A screen of aluminium vacancies for a chosen defect formation energy

To find which of 9 aluminium vacancies reaches a defect formation energy of 2.714 eV within 0.300 eV, the candidates are calculated in turn with SevenNet-0+D3(BJ) in SevenNet 0.13.0.

Previous calculations have determined the outward shift of the neighbours of each candidate. These values are collected in the table below.

| candidate | crystal structure | defect | mean outward shift of neighbours (Å) |
|---|---|---|---|
| Al4GaInAs2P4 | C2 | Al vacancy (site 4 of 4), cell of 47 atoms | -0.333 |
| AlGaCu2O4 | C2/m | Al vacancy, +2.4% biaxial strain in the (10-10) plane, cell of 31 atoms | 0.159 |
| AlGa2N3 | Imm2 | Al vacancy, cell of 29 atoms | 0.118 |
| Al5InAs6 | P3m1 | Al vacancy (site 3 of 5), cell of 47 atoms | -0.260 |
| YSc2AlN4 | R3m | Al vacancy, cell of 31 atoms | 0.145 |
| YScAl2In2N6 | P3m1 | Al vacancy (site 2 of 2), cell of 35 atoms | 0.171 |
| AlGaO3 | R32 | Al vacancy, cell of 39 atoms | 0.160 |
| Al2CdS4 | I-4 | Al vacancy (site 1 of 2), cell of 34 atoms | -0.511 |
| Al2SbP | R3m | Al vacancy (next to 1 P and 3 Sb), cell of 27 atoms | -0.333 |

In earlier results for aluminium vacancies, the defect formation energy mostly rises with the outward shift of the neighbours, so that a larger outward shift of the neighbours goes with a higher defect formation energy. The candidates are chosen accordingly.

For the first candidate, the Al vacancy in AlGaCu2O4, the calculation gives 9.406 eV. The last result exceeds the target, so the Al vacancy in Al4GaInAs2P4 is calculated next, with a smaller outward shift of the neighbours of -0.333 Å. It gives 2.635 eV. That meets the target of 2.714 eV within the tolerance, and the search stops after two runs.